We seek, among 13 crystals of two elements, one whose minimum direct gap is 0.9 eV within 0.2 eV, calculating the minimum direct gap of one candidate at a time with mBJ in VASP 6.6.1. Before these calculations, the structures had been relaxed with PBE.

Already available for all candidates is the mean atomic mass:

<table>
<tr><th>candidate</th><th>structure</th><th>mean atomic mass (u)</th></tr>
<tr><td>SiC</td><td>zinc blende</td><td>20</td></tr>
<tr><td>CdSe</td><td>wurtzite</td><td>96</td></tr>
<tr><td>SnO2</td><td>I4/m</td><td>50</td></tr>
<tr><td>GeTe</td><td>R3m</td><td>100</td></tr>
<tr><td>PbS</td><td>wurtzite</td><td>120</td></tr>
<tr><td>Ga2O3</td><td>R-3c</td><td>37</td></tr>
<tr><td>BP</td><td>zinc blende</td><td>21</td></tr>
<tr><td>FeF2</td><td>rutile</td><td>31</td></tr>
<tr><td>PbS</td><td>rock salt</td><td>120</td></tr>
<tr><td>PbSe</td><td>rock salt</td><td>143</td></tr>
<tr><td>GeO2</td><td>C222_1</td><td>35</td></tr>
<tr><td>Nb2O5</td><td>C2/c</td><td>38</td></tr>
<tr><td>MgO2</td><td>R-3m</td><td>19</td></tr>
</table>

Earlier results for crystals of two elements show that those with a higher mean atomic mass mostly have a smaller minimum direct gap. This guides the choice among the candidates. The first candidate is Ga2O3. Its minimum direct gap: 4.7 eV. Too high. Next candidate, higher in mean atomic mass: PbSe (143 u), with 1.0 eV. The result matches the target 0.9 eV, so this is the crystal looked for. The search stops after two runs.